Finding a crystal with a given density among crystals that contain cobalt

Here is the question. Which of these 12 crystals that contain cobalt has a density of 6.505 g/cm³, within 0.200 g/cm³? We calculate the density one candidate at a time, with PBEsol in GPAW.

Each candidate comes with a known mean atomic mass. The table shows these values.

| candidate | mean atomic mass (u) |
|---|---|
| V2Ga2CoRe3 (R3m) | 107.36 |
| NbCo (WC type) | 75.92 |
| NbAl10Co (R-3) | 35.14 |
| CoPdB2 (Pmn2_1) | 46.74 |
| Co2Ni3Ru3 (P-4m2) | 74.64 |
| ZrCo6NiGe5 (P-6m2) | 66.67 |
| CoP2O6 (P4_2/mnm) | 24.10 |
| ZrVCo4Si4 (C2/m) | 49.02 |
| CoAsS (Pmn2_1) | 55.30 |
| ZnCo (CsCl type) | 62.16 |
| Sc2V2CoCu (P4/mmm) | 52.38 |
| Lu2CoRu5B4 (Cmmm) | 79.79 |

Earlier results give us a hint for crystals that contain cobalt. Those with a higher mean atomic mass mostly have a higher density as well. We let this guide the choice. We start with ZrCo6NiGe5. The result is 8.796 g/cm³. The result is too high, so the next mean atomic mass should be lower. ZrVCo4Si4 has 49.02 u. It gives 6.411 g/cm³. That result falls inside the tolerance. The search ends here with this crystal, after two runs.